Step by step: reaching a chosen volume per atom in BaCaTi2O6 (Amm2) by changing the biaxial strain in the (001) plane

Our question is simple to state: what biaxial strain in the (001) plane brings the volume per atom of BaCaTi2O6 (Amm2) to 12.978 Å³, to within 0.030 Å³? Calculations with PBE in VASP 6.6.1 will tell us. Runs are available at -1, 0, +1 and +2 % and at no other settings.

To begin, we try 0 %. The result is 12.618 Å³. It helps to recall that stretching a crystal usually gives it more volume. With the value too low, this points us toward +1 %, which gives 12.795 Å³.

The straight line through our last two points crosses the target near +2.0 %. Running at +2 %, the closest setting, gives 12.978 Å³. We are now close enough to the target of 12.978 Å³, and the search is complete after three runs.